For VGe2As (single layer), the question was which biaxial strain in its plane would bring the film height to 4.119 Å, within 0.006 Å. Runs with PBE in GPAW were made to settle it. Runs could be carried out only at -1, -0.5, 0, +0.5 and +1 %, so the search was restricted to these settings.

The first run, at -1 %, gave 4.152 Å. With the first run at the end of the available range and its result too high, every remaining candidate lay on one side. We took -0.5 % next and obtained 4.123 Å. The value was within the tolerance of the target, which ended the search.